Which biaxial strain in its plane gives WMoSe4 (single layer) the desired mean nearest-neighbour distance

We seek the biaxial strain in its plane that brings the mean nearest-neighbour distance of WMoSe4 (single layer) to 2.551 Å. The tolerance is 0.001 Å. Calculations use PET-OMat-S in UPET 0.3.1. Calculations are available only at 0, +1, +2 and +3 %.

Run one uses 0 % and gives 2.544 Å. Because stretching a crystal usually moves its atoms apart, a result that is too low points to +1 %. That setting gives 2.551 Å. This value is close enough to 2.551 Å. The search is complete after two runs.